Aim: among 12 crystals that contain cobalt, find one with a Debye temperature of 296.04 K (tolerance 7.00 K). Each candidate is calculated in turn with SevenNet-l3i5, using SevenNet.

Before starting, the mean atomic mass of each crystal is available, as follows.

```
candidate	mean atomic mass (u)
CrFeCo6Si8 (R3)	42.9
Co5CuRu (P-6m2)	65.6
Co2NiSn (P4/mmm)	73.8
Fe2CoNi (P2/m)	57.3
Ta3Co3SiGe2 (P-6)	99.2
CoNiCuPd (Pmm2)	71.9
ZrHfCoNi3Si4 (P2)	61.7
TiCo2IrSi4 (Pm)	58.8
HfCoSi2 (Pmma)	73.4
Co4Ir (C2/m)	85.6
Mn2Co4HgGe (R-3m)	77.4
CoAgBi4 (P2_1/c)	167.1
```

Guide for the search: among crystals that contain cobalt, the mean atomic mass and the Debye temperature have mostly moved in opposite directions in earlier results, a higher mean atomic mass going with a lower Debye temperature. First candidate: Co5CuRu, Debye temperature 407.20 K. Since the last result is too high, tried Ta3Co3SiGe2 (a higher mean atomic mass, 99.2 u) and got 296.32 K. This crystal meets the target of 296.04 K. Search ended after two runs.